**A target shear modulus among crystals that contain nitrogen**

Search among 11 crystals that contain nitrogen for a shear modulus of 42 GPa, within 4 GPa. Each candidate is calculated separately with MACE-MPA-0, using MACE. Previous calculations provide the formation energy of all candidates. They are collected in the following table.

| candidate | structure | formation energy (eV/atom) |
|---|---|---|
| HfNbNO3 | P2_1 | -2.6792 |
| TaMo5N6 | P3m1 | -0.3145 |
| ZrHf5N6 | P-6m2 | -1.7696 |
| ScAlGaBN4 | Aem2 | -0.9851 |
| Zr2Hf3TiN6 | C2/m | -1.7711 |
| TiNbWN3 | Pm | -0.9718 |
| Hf4Cr2BN | P-3m1 | -0.2728 |
| Sn3N4 | P6_3/m | 0.2414 |
| Ta2MoN3 | P-6 | -0.7383 |
| ZrHf4C2N3 | Imm2 | -1.5311 |
| YIn2N3 | Immm | -0.4294 |

Earlier results for crystals that contain nitrogen show that those with a higher formation energy mostly have a lower shear modulus. This guides the choice of the next candidate.

1. ZrHf5N6 is calculated first and gives 149 GPa.
2. Since the value exceeds the target, we move to a higher formation energy and take Sn3N4, whose formation energy is 0.2414 eV/atom. The result is 37 GPa.
3. The last result is too low, so the next candidate has a lower formation energy: Hf4Cr2BN, with -0.2728 eV/atom. It gives 42 GPa.

The tolerance is met, and the search ends with this crystal.